Which of 12 films that contain selenium attains an ionisation energy of 5.592 eV, within a tolerance of 0.050 eV? Candidates are calculated in turn, at the PBE level in the unnamed plane-wave code.

Earlier calculations give the mean nearest-neighbour distance of each candidate, as listed in the table below.

| candidate | crystal structure | film | mean nearest-neighbour distance (Å) |
|---|---|---|---|
| MgCdSe2(11-20) | R3m | 10.8 Å | 2.5812 |
| Cd5Te4Se(010) | R3m | 4.6 Å | 2.7314 |
| KSbSe2(001) | P2/c | 12.5 Å | 2.7563 |
| BiSeCl(010) | Pnma | 4.2 Å | 2.5953 |
| CdSe(110) | – | 9 Å, Se at the surface | 2.6251 |
| ZnSe(11-20) | wurtzite | 6.1 Å | 2.4230 |
| HfPtSe2S2(110) | Imm2 | 15.8 Å | 2.4677 |
| Mg5TeSe3S(100) | Imm2 | 8.6 Å | 2.5290 |
| PbSeO3(001) | P2_1/m | 6.4 Å | 1.8768 |
| CdHg2Te2Se(11-20) | P3m1 | 6.9 Å | 2.7410 |
| SnPbSe2(11-20) | R-3m | 13.0 Å | 2.8357 |
| Pb6Te2SeS3(100) | C2/m | 19.8 Å | 2.9365 |

In earlier results for films that contain selenium, the mean nearest-neighbour distances and ionisation energies have mostly moved in opposite directions, a larger mean nearest-neighbour distance usually meaning a lower ionisation energy. The selection follows this pattern. The calculation for CdHg2Te2Se(11-20), the first candidate, yields 5.162 eV. Being too low, the result points towards a smaller mean nearest-neighbour distance. The choice falls on Mg5TeSe3S(100) (2.5290 Å), which gives 5.468 eV. A linear estimate places the target at a mean nearest-neighbour distance of about 2.4431 Å, and the remaining candidate nearest to it is ZnSe(11-20), whose mean nearest-neighbour distance is 2.4230 Å. Its result is 5.925 eV. Joining the last two results by a straight line suggests a mean nearest-neighbour distance near 2.5002 Å. Among those left, HfPtSe2S2(110) (2.4677 Å) is the nearest and gives 5.595 eV. This crystal therefore meets the requirement, and the search is complete.